The question here: at what biaxial strain in the (110) plane does the density of GaAs (zinc blende) reach 5.22 g/cm³, within 0.01 g/cm³? We answer it with bond-order calculations in LAMMPS. Calculations can be done at -1, 0, +1 and +2 % and at no other settings.

The first run, at 0 %, gives 5.29 g/cm³.

We are too high at the moment. Recall that stretching a crystal usually lowers its density. Following that, we try +1 % next, which gives 5.22 g/cm³.

The run at +1 % gives 5.22 g/cm³, close enough to 5.22 g/cm³, and we stop after two runs.